Search among 13 point defects in crystals that contain nitrogen for a defect formation energy of 4.58 eV within 0.20 eV, calculating one candidate at a time with PET-OMat-S in UPET 0.3.1. The table gives the outward shift of the neighbours of each candidate, taken from earlier calculations.

| candidate | crystal structure | defect | mean outward shift of neighbours (Å) |
|---|---|---|---|
| KLiHfN2 | P-4m2 | Li vacancy, cell of 29 atoms | 0.1 |
| Sc3Ga2N5 | C2/m | Ga vacancy, cell of 29 atoms | 0.2 |
| AlInSbN | P3m1 | Sb vacancy, cell of 35 atoms | −0.4 |
| Hf2Ti2C3N | R3m | C-on-N antisite, cell of 32 atoms | 0.0 |
| Sc2AlN3 | P-3m1 | Sc vacancy (site 1 of 3), cell of 47 atoms | 0.1 |
| Hf2Ti2NbN5 | Imm2 | N vacancy (site 5 of 5), cell of 49 atoms | 0.0 |
| Cu2NF | P-4m2 | N vacancy, cell of 31 atoms | −0.2 |
| Zr5HfN6 | C2/m | Zr vacancy (site 2 of 3), cell of 23 atoms | 0.1 |
| Nb2CN | Pmm2 | Nb vacancy (next to 2 C and 4 N), cell of 31 atoms | 0.2 |
| Zr5C2N3 | R-3m | Zr vacancy (site 3 of 3), cell of 39 atoms | 0.1 |
| Ta4CN | P-3m1 | N vacancy, cell of 23 atoms | 0.0 |
| ZrTiNbN3 | I4mm | Nb vacancy, cell of 29 atoms | 0.0 |
| ZrNb2CN2 | I4/mmm | N-on-C antisite, cell of 30 atoms | 0.0 |

The choice is guided by earlier results for point defects in crystals that contain nitrogen: where the outward shift of the neighbours is larger, the defect formation energy is mostly higher. Run 1 is the Zr vacancy in Zr5C2N3, with defect formation energy at 3.64 eV. The value lies below the target, and a candidate with a larger outward shift of the neighbours is taken: the Ga vacancy in Sc3Ga2N5 (0.2 Å), which gives 4.57 eV. That meets the target. The search ends with this crystal after two runs.